## Solving for the biaxial strain in the (001) plane at which LaInCu2O4 (C2/m) reaches a target in-plane stress

The target is an in-plane stress of -3.05 GPa for LaInCu2O4 (C2/m), within 0.30 GPa. The setting to vary is the biaxial strain in the (001) plane. Each run uses PBE in the unnamed plane-wave code. The available settings are -2, -1, +1 and +2 %. No others can be used.

We start at -1 %. The result is -1.45 GPa. The value so far is too high. We know that more stretching needs more tensile stress. The next setting is therefore -2 %. It gives -2.87 GPa. This is close enough. The search is complete after two runs.